# Si2GeC2 (R3m): reaching a target volume per atom by varying the biaxial strain in the (0001) plane

The aim is a volume per atom of 12.8 Å³ for Si2GeC2 (R3m), within 0.1 Å³, by changing the biaxial strain in the (0001) plane. Each setting was calculated with PET-MAD-S 1.6, using UPET. Since the calculations can only be done at -0.8, 0, +0.8 and +1.6 %, the question really comes down to which of these settings gets closest.

I started at 0 %, which gives 12.4 Å³. The current result is too low, and stretching a crystal usually gives it more volume. Putting those two together, the next setting to try was +1.6 %. It gave 12.8 Å³. This is close enough to the target of 12.8 Å³, and the search ends after two runs.